### Tuning the volume per atom of W2Si3C5 (R3m) by strain along [0001] under uniaxial stress

I look for the strain along [0001] under uniaxial stress that gives W2Si3C5 (R3m) a volume per atom of 11.303 Å³, within 0.010 Å³. Method: PBEsol, run in VASP. I have no settings other than -2, -1, 0, +1 and +2 % to work with.

First run, at 0 %: 11.247 Å³. So far the result is too low. I know that stretching a crystal usually gives it more volume. That points to +2 %, and there I got 11.369 Å³. The last two points, joined by a straight line, put the target near +0.9 %. Closest available: +1 %. It gives 11.308 Å³. That is within the tolerance, so I stop here.

The runs described above, in the order they were made:

\begin{tabular}{lr}
\hline
strain (\%) & volume per atom (Å³) \\
\hline
0 & 11.247 \\
2 & 11.369 \\
1 & 11.308 \\
\hline
\end{tabular}